At what biaxial strain in the (0001) plane does Ba4HfO6 (R-3c) reach a density of 6.735 g/cm³, within 0.010 g/cm³? Calculations with PBE in Quantum ESPRESSO 7.5 can answer that, as follows. The set of settings is fixed at -0.5, 0, +0.5 and +1 %, and runs outside that set are not possible.

A first run at 0 % comes out at 6.710 g/cm³. So far the result is too low, and because stretching a crystal usually lowers its density, the search moves to -0.5 %. That run gives 6.762 g/cm³. No setting hits the target. The target of 6.735 g/cm³ lies between the results for -0.5 % and 0 %, which are neighbouring settings, but neither result is within tolerance. The closest is 0 %, with 6.710 g/cm³. A straight line between the two results reaches the target at about -0.24 %.